# Finding the pressure that gives InBSbAs (R3m) a chosen Fermi velocity

This search looks for the pressure that gives InBSbAs (R3m) a Fermi velocity of 9.32 ×10⁵ m/s. The tolerance is 0.03 ×10⁵ m/s. Each run uses PBEsol in Quantum ESPRESSO. Only 0, 1, 2 and 3 GPa can be used. Other settings are not available for runs.

A first calculation at 0 GPa gives 8.77 ×10⁵ m/s.
No setting lies past the one used first. That first value was too low. The search can therefore move in one direction only. It moves to 2 GPa, which gives 9.17 ×10⁵ m/s.
A straight line through the last two runs reaches the target at about 2.8 GPa. The nearest available setting is 3 GPa. It gives 9.34 ×10⁵ m/s.
The target is met. The search ends here, after three runs.